At which biaxial strain in the (001) plane does the minimum direct gap of SrMnSbF (P4/nmm) come to 0.900 eV, within 0.007 eV? Calculations with PBE in CP2K 2026.2 are used to answer this. The calculations use geometries relaxed earlier with r2SCAN. Results can be obtained for -0.75, 0, +0.75 and +1.5 %, and for no setting in between or beyond.

The initial run is at 0 %. It gives 0.820 eV.

The value is too low. A single run gives no direction, so a second run follows at -0.75 %, giving 0.771 eV.

Fitting a straight line to the last two results puts the target near +1.22 %. The run is made at +1.5 %, the nearest available setting, giving 0.902 eV.

With this result the target of 0.900 eV is met within the tolerance, after three runs in total.

The table below lists all runs described above in the order they were performed.

```
strain (%)  minimum direct gap (eV)
0                             0.820
-0.75                         0.771
1.5                           0.902
```